Identifying a crystal with a given maximum zone-centre phonon frequency without LO shift among crystals of space group P3m1

The target is a maximum zone-centre phonon frequency without LO shift of 380.11 cm⁻¹ ± 10.00 cm⁻¹. Among 10 crystals of space group P3m1, candidates are calculated one by one using r2SCAN (unnamed code).

The bulk modulus of the candidates, known from previous calculations, is listed below.

\begin{tabular}{lr}
\hline
candidate & bulk modulus (GPa) \\
\hline
MgZnCdTe3 & 41 \\
Zr2MoC2N & 260 \\
In3AsPN & 74 \\
TiAl2Rh & 127 \\
ZrAl2W3C2 & 199 \\
Zn3TeS2 & 65 \\
TiNbSi & 127 \\
Si7GeC8 & 223 \\
Al3CoCu & 136 \\
GaIn3N4 & 149 \\
\hline
\end{tabular}

Earlier results for crystals of space group P3m1 show that a higher bulk modulus mostly accompanies a higher maximum zone-centre phonon frequency without LO shift. This trend guides the choice of candidates.

The first candidate, In3AsPN, gives a maximum zone-centre phonon frequency without LO shift of 497.80 cm⁻¹. Since the result is too high, the next candidate has a lower bulk modulus. MgZnCdTe3, with 41 GPa, gives 267.51 cm⁻¹. The last two points, taken as linear, give a bulk modulus of about 57 GPa for the target. The nearest remaining candidate, Zn3TeS2 with 65 GPa, gives 331.10 cm⁻¹. The search concludes with a negative result. From the values obtained and the guiding rule, the bulk modulus of the sought crystal is bounded by 65 GPa and 74 GPa. No untried candidate falls between these bounds. The closest result, 331.10 cm⁻¹, was obtained for Zn3TeS2, after three runs in total.